# A search of crystals that contain silicon for a specified density of states near the Fermi level

The task was to identify which of 12 crystals that contain silicon has a density of states near the Fermi level of 0.184 states/eV per atom within 0.030 states/eV per atom. The density of states near the Fermi level was computed successively for individual candidates with vdW-DF2 in SIESTA. All structures used here were relaxed beforehand with PBE. The candidates and their previously known mean atomic mass are as follows.

```
candidate      structure  mean atomic mass (u)
PdIrRu2Si2         P-6m2                  92.8
LaIrSi3             I4mm                  83.1
CoPtSi              P3m1                  94.0
VRuSi       half-Heusler                  60.0
PdPtSi              P3m1                 109.9
WSiGe               Cmmm                  94.9
VPtSi       half-Heusler                  91.4
NiPtSi              P3m1                  94.0
TiPdRu2Si2         P-6m2                  68.8
CoPdRu2Si2         P-6m2                  70.6
PdPtRu2Si2         P-6m2                  93.3
TaReSi4             C2/m                  79.9
```

The choice of candidates was guided by earlier results for crystals that contain silicon, in which a higher mean atomic mass mostly goes with a lower density of states near the Fermi level.

The search started with LaIrSi3, whose density of states near the Fermi level comes out as 0.334 states/eV per atom.

As the result exceeds the target, we turned to a crystal with a higher mean atomic mass, namely VPtSi (91.4 u), which yields 0.799 states/eV per atom.

The result for VPtSi runs counter to the rule of thumb, and the mean atomic mass therefore cannot be the only consideration. To lower the result, we selected a crystal with a higher mean atomic mass: WSiGe, at 94.9 u. Its calculation yields 0.209 states/eV per atom.

This crystal thus satisfies the target of 0.184 states/eV per atom within the tolerance and is the one sought.